Which of the crystals that contain tantalum meets a target volume per atom?

The aim is to identify, from 11 crystals that contain tantalum, a crystal whose volume per atom equals 7.9 Å³ with a tolerance of 0.9 Å³. Candidates are calculated one after another with PBE in the unnamed code. The mean atomic mass, already known for every candidate, is listed below.

<table>
<tr><th>candidate</th><th>mean atomic mass (u)</th></tr>
<tr><td>Ba3TaH9 (P-3m1)</td><td>46.31</td></tr>
<tr><td>Ta3Bi2I3 (P-3m1)</td><td>167.69</td></tr>
<tr><td>TiTa7 (Cmmm)</td><td>164.31</td></tr>
<tr><td>TaH3 (P6_3/m)</td><td>45.99</td></tr>
<tr><td>Ta2H3 (P-3m1)</td><td>72.98</td></tr>
<tr><td>ZrTa3 (P6_3/mmc)</td><td>158.52</td></tr>
<tr><td>Ta3AlSn2Bi2O16 (P1)</td><td>61.72</td></tr>
<tr><td>Ta2Al5 (Cmmm)</td><td>70.97</td></tr>
<tr><td>Ta3AlN4 (P4/mmm)</td><td>78.23</td></tr>
<tr><td>Ba3Ta (Cu3Au type)</td><td>148.24</td></tr>
<tr><td>TaBe (CsCl type)</td><td>94.98</td></tr>
</table>

The choice of candidates is guided by the observation, from earlier results for crystals that contain tantalum, that a higher mean atomic mass tends to coincide with a larger volume per atom. The initial calculation, for Ta3AlN4, returns a volume per atom of 10.4 Å³. With the value too high, a lower mean atomic mass is sought, and Ta3AlSn2Bi2O16 (61.72 u) is selected. It returns 11.9 Å³. With Ta3AlSn2Bi2O16, the result diverges from the target despite the rule of thumb, suggesting that factors other than the mean atomic mass also play a role. The search goes on. Since the result lies above the target, the next candidate should have a lower mean atomic mass. The choice is TaH3 (45.99 u), giving 7.6 Å³. As this matches the target within the tolerance, the crystal sought has been found and the search terminates.